Target volume per atom within crystals of space group Cmmm that contain oxygen

The search covers 10 crystals of space group Cmmm that contain oxygen. Its aim is a volume per atom of 14.10 Å³, within 0.20 Å³. Each step is one calculation with PET-OMat-S in UPET.

The following table lists each candidate with its mean atomic mass.

| candidate | mean atomic mass (u) |
|---|---|
| W3MoO12 | 52.5 |
| Zr3HfO8 | 48.3 |
| TaV4CrO12 | 34.9 |
| MgZnO2 | 30.4 |
| NbV3O8 | 31.1 |
| TiNbMn2O8 | 31.6 |
| Mg5ZnO6 | 23.6 |
| VGaO4 | 30.8 |
| NbRu3O8 | 43.7 |
| NbBiO4 | 61.0 |

For crystals of space group Cmmm that contain oxygen, the mean atomic mass and the volume per atom tend to rise together. A higher mean atomic mass usually means a larger volume per atom. The search uses this pattern.

1. Candidate one is VGaO4. The calculated value is 10.33 Å³.
2. The target is higher. Hence NbBiO4 is tried, whose mean atomic mass is higher at 61.0 u. Its value is 14.65 Å³.
3. The target is lower. Hence W3MoO12 is tried, whose mean atomic mass is lower at 52.5 u. Its value is 14.24 Å³.

This crystal is the one that was looked for.